The question was at which pressure the lattice parameter a of LaYAl2O6 (P4/mmm) would come to 3.7250 Å, with a tolerance of 0.0010 Å. Calculations with r2SCAN in VASP were used to answer it. Runs could be carried out only at 0, 1.5, 3 and 4.5 GPa.

We started at 0 GPa, which gave 3.7335 Å.

The next setting followed from physics: pressure usually shortens the lattice parameters. As the value was too high, we ran 1.5 GPa, which gave 3.7251 Å.

This was within the tolerance, and the search ended there.